Which of 10 gallium vacancies in crystals that contain nitrogen has a defect formation energy of −1.19 eV, within 0.05 eV? This was determined by calculating the defect formation energy of one candidate at a time in SevenNet 0.13.0 with SevenNet-0. Earlier calculations provide maximum shift of a host atom for all candidates, as summarised below.

```
candidate   crystal structure                                                                                defect  max. shift of a host atom (Å)
AlGa2PN2                 P3m1                                            Ga vacancy (site 1 of 4), cell of 35 atoms                            0.5
GaInN2                   P3m1  Ga vacancy (site 2 of 2), +2.4% biaxial strain in the (0001) plane, cell of 31 atoms                            0.4
GaAlN2                   P3m1                                            Ga vacancy (site 1 of 2), cell of 31 atoms                            0.4
AlGaIn2N4                 I-4                                                          Ga vacancy, cell of 31 atoms                            0.2
GaIn3N4                 P-43m                                                          Ga vacancy, cell of 31 atoms                            0.3
GaAl3N4                    Cm                Ga vacancy, −2.25% biaxial strain in the (001) plane, cell of 31 atoms                            0.8
Al3Ga2InN6               P3m1                                            Ga vacancy (site 1 of 2), cell of 35 atoms                            0.3
AlGa4InN6                P3m1                                            Ga vacancy (site 2 of 4), cell of 35 atoms                            0.3
AlGa2N3                  Imm2                                                          Ga vacancy, cell of 29 atoms                            0.1
Al2GaInN4                  Cm                                            Ga vacancy (site 1 of 2), cell of 31 atoms                            0.3
```

Previous results on gallium vacancies in crystals that contain nitrogen were used as a guide. For these, a larger maximum shift of a host atom has mostly been accompanied by a lower defect formation energy.

1. The Ga vacancy in AlGa4InN6 was calculated first and gives 7.08 eV.
2. The value is too high. A candidate with a larger maximum shift of a host atom, the Ga vacancy in AlGa2PN2 at 0.5 Å, was calculated next and yields −1.19 eV.

The search therefore stops here, since this is the crystal that was sought.